### Finding a crystal with a given effective electron mass among crystals of space group Fm-3m

The goal is an effective electron mass of 0.61 mₑ, within 0.02 mₑ, among 12 crystals of space group Fm-3m. Each candidate is calculated in turn, using r2SCAN in VASP.

The table below lists the minimum direct gap for each candidate, as known from earlier calculations.

```
candidate,minimum direct gap (eV)
K2SeBr6,2.2
Tl2TeI6,1.7
Na3ScF6,6.6
K2SnF6,6.5
KSn2BiO6,1.7
K2PtCl6,2.0
Cs2AgSbI6,1.7
Sr2HfGeO6,5.4
Na3YF6,6.1
Rb2InAgF6,2.2
WPb3O6,0.8
Li2PtCl6,1.9
```

The choice is guided by earlier results for crystals of space group Fm-3m: where the minimum direct gap is larger, the effective electron mass is mostly larger as well.

First up is Li2PtCl6: 0.57 mₑ. Below target, so we choose a larger minimum direct gap. K2SeBr6 (2.2 eV) gives 0.36 mₑ. The result of K2SeBr6 moved away from the target, against the rule of thumb, so minimum direct gap is not all that counts. The search continues. With the result too low, we turn to Sr2HfGeO6, which has a larger minimum direct gap (5.4 eV). Result: 0.44 mₑ. With the result too low, we turn to Na3ScF6, which has a larger minimum direct gap (6.6 eV). Result: 0.61 mₑ. This crystal is the one sought, so the search ends after four runs.